To find the share of Ge replaced by Si giving Ge3N4 (P6_3/m) a volume per atom of 10.4 Å³ (tolerance 0.1 Å³), a series of PET-OMat-S+D3(BJ) calculations was run in UPET. Settings other than 0, 33.3, 66.7, 83.3 and 100 % cannot be run.

The first run, at 83.3 %, gives 10.8 Å³. The result exceeds the target. A second run at 66.7 %, needed to establish the direction, yields 11.1 Å³. The result moved away from the target. A run on the opposite side, at 100 %, yields 10.4 Å³. The result is within the tolerance, so no further runs are needed. Total: three runs.